For MnTeO (I-4m2), we look for the biaxial strain in the (001) plane that brings the volume per atom to 18.4 Å³, to within 0.1 Å³, using PBEsol calculations in VASP. Runs can be done only at -2, -1, 0, +1 and +2 %, and at no other settings.

The first run, at +2 %, gives 19.2 Å³. So far the result is too high, and stretching a crystal usually gives it more volume. That points to +1 %, and the run there gives 19.1 Å³. Still not far enough, although the direction was right. At 0 %, the result is 18.9 Å³. Drawing a straight line through the last two results puts the target near −2.5 %. We run the nearest available setting, −2 %, and get 18.4 Å³. This result is within tolerance, and the search is done.